At which share of Ag replaced by Cu does CdAg2I4 (I-42m) have a mean nearest-neighbour distance of 2.673 Å? A deviation of up to 0.005 Å is accepted. The search uses HSE06 calculations run in VASP. No runs can be made at settings other than 0, 25, 50, 75 and 100 %.

A first run at 50 % gives 2.703 Å. This is above the target. A second point is needed to see the trend. It is taken at 75 % and gives 2.687 Å.

A linear estimate from the last two runs gives about 97 %. The closest setting available is 100 %. The run there gives 2.674 Å. This matches the target of 2.673 Å closely enough. The search ends.